### Tuning the in-plane stress of In4TeSeS2 (P3m1) through the biaxial strain in the (0001) plane

To find the biaxial strain in the (0001) plane at which In4TeSeS2 (P3m1) attains an in-plane stress of −2.6 GPa, within 0.2 GPa, we performed a series of MACE-MPA-0+D3(BJ) calculations with MACE. Since runs are possible only at -3, -1.5, +1.5 and +3 %, the answer is restricted to these values.

The search started from +3 %, which gives a value of 2.0 GPa.

It is known that more stretching needs more tensile stress. As the current result was too high, this pointed to −1.5 % as the next setting, and the run there gave −1.3 GPa.

The straight line defined by the last two results crosses the target at approximately −3.3 %, so the next run was made at −3 %, the nearest available setting. It yields −2.7 GPa.

This value lies within the tolerance, so the search was complete after three runs.